The biaxial strain in the (0001) plane at which the band gap of PtSnS4 (P-3m1) attains 1.11 eV, to within 0.02 eV, is to be determined. For this purpose, calculations are carried out with G0W0@PBE using ABINIT 10.8.3. Prior to these calculations, the structures had been relaxed with PBE+D3(BJ). The settings open to calculation are restricted to -1, 0, +1 and +2 %.

A value of 1.29 eV results from the first run, at 0 %. This value is too high. Since a single run does not show in which direction to proceed, a second run is made at -1 %. It gives 1.30 eV. Since the last step led away from the target, the direction is reversed and the run is made at +1 %. The result is 1.16 eV. A straight line drawn through the last two points meets the target at about +1.7 %. The next run is carried out at the nearest available setting, +2 %, with the result 1.04 eV. Although the results for the neighbouring settings +1 % and +2 % lie on either side of the target of 1.11 eV, both fall outside the tolerance. The best available result is therefore that for +1 %, namely 1.16 eV. If the result is assumed to vary linearly between +1 % and +2 %, the target corresponds to about +1.4 %.